I look among 12 crystals that contain barium for one with a transverse speed of sound of 3.4 km/s, to within 0.1 km/s. Each candidate is calculated in turn with PBEsol in Quantum ESPRESSO.

Table of volume per atom for the candidates, taken from earlier calculations:

\begin{tabular}{lrr}
\hline
candidate & structure & volume per atom (Å³) \\
\hline
BaAl2Te4 & I422 & 34.0 \\
BaTaNO2 & P4mm & 13.9 \\
BaPbO3 & cubic perovskite & 15.7 \\
BaAl4 & Fmmm & 22.9 \\
BaSrNiMoO6 & F-43m & 12.3 \\
Ba2CuClO2 & R-3m & 24.5 \\
Ba3SrS4 & Pm-3m & 30.7 \\
BaTaSbO6 & P312 & 15.7 \\
BaCaMg4As4 & P2/m & 24.8 \\
BaAl2C2 & P-3m1 & 15.1 \\
Ba2ZrO4 & I4/mmm & 16.7 \\
BaMg3O4 & Pm-3m & 13.7 \\
\hline
\end{tabular}

In earlier results for crystals that contain barium, volumes per atom and transverse speeds of sound mostly move in opposite directions, a larger volume per atom with a lower transverse speed of sound. That guides which candidate I try. For Ba2CuClO2, the first candidate, the transverse speed of sound is 1.8 km/s. Below target, so I go to BaSrNiMoO6, with a smaller volume per atom of 12.3 Å³, and get 3.4 km/s. It matches 3.4 km/s within the tolerance, so this is the crystal I wanted.